This entry follows a search through 15 crystals that contain cadmium for a formation energy of −1.619 eV/atom, within 0.070 eV/atom. Each candidate is calculated in turn with SevenNet-0+D3(BJ), using SevenNet.

We already have the mean atomic mass for all candidates, as shown here:

| candidate | structure | mean atomic mass (u) |
|---|---|---|
| Cd2HgF6 | C2/c | 59.9 |
| CdHg5Se5S | Pm | 128.5 |
| CdSnO2 | I4mm | 65.8 |
| CaMgCd2Cl8 | P2/m | 47.7 |
| TaCdSbO6 | F-43m | 56.8 |
| MgCdH4O4 | C2/m | 20.5 |
| MgZnCd2S4 | P3m1 | 55.3 |
| Zn2CdO3 | Cmc2_1 | 48.5 |
| Cd2HgF6 | C2/m | 59.9 |
| MgCd5O6 | C2 | 56.9 |
| MnCdSe2 | R3m | 81.3 |
| CdHg5SeS5 | Pm | 112.9 |
| ZnBeCdTe3 | P3m1 | 94.9 |
| Mg2ZnCdS4 | P3m1 | 44.3 |
| MgZn2CdO4 | P3m1 | 41.4 |

For crystals that contain cadmium, earlier results point to a rule: a higher mean atomic mass usually means a higher formation energy. That guides the choice of candidates.

The first candidate is Zn2CdO3, with a formation energy of −1.337 eV/atom. That is too high, so next comes a crystal with a lower mean atomic mass: MgZn2CdO4, at 41.4 u. It gives −1.656 eV/atom. That fits, so the search stops with this crystal.